Which of the 12 crystals that contain magnesium reaches an effective electron mass of 0.33 mₑ, within 0.02 mₑ? To answer this, PBE+D3(BJ) calculations in SIESTA are run for one candidate at a time.

Each candidate's band gap, known from earlier calculations, appears in the following table.

```
candidate     structure  band gap (eV)
MgZn6O7            Imm2            1.1
MgZn3Te2S2         P3m1            0.6
MgCdO2             R-3m            1.4
Mg3HgO4            Cmmm            0.8
Mg4H5F3            Imm2            4.4
Mg2AsCl            P3m1            1.4
MgZn3Te4           Pmm2            1.5
MgSe           wurtzite            2.7
Mg2ZnHgTe3Se         Pm            0.6
MgZnSiGeO6           R3            3.4
MgF2               Pbcn            7.0
MgZn2CdTe4           Cm            1.4
```

For crystals that contain magnesium, earlier results point to a link: a larger band gap usually comes with a larger effective electron mass. The search uses this as a guide.

1. The first candidate is MgZn3Te4, with an effective electron mass of 0.11 mₑ.
2. Too low. Next comes Mg4H5F3, whose band gap is larger, at 4.4 eV, and its result is 0.53 mₑ.
3. According to a straight line through the last two points, a band gap of about 3.0 eV should meet the target. The closest remaining choice, MgSe at 2.7 eV, gives 0.20 mₑ.
4. A straight line through the last two results puts the target at a band gap of about 3.4 eV. Of those left, MgZnSiGeO6 comes nearest (3.4 eV), and it gives 0.32 mₑ.

With this result, the crystal sought has been found.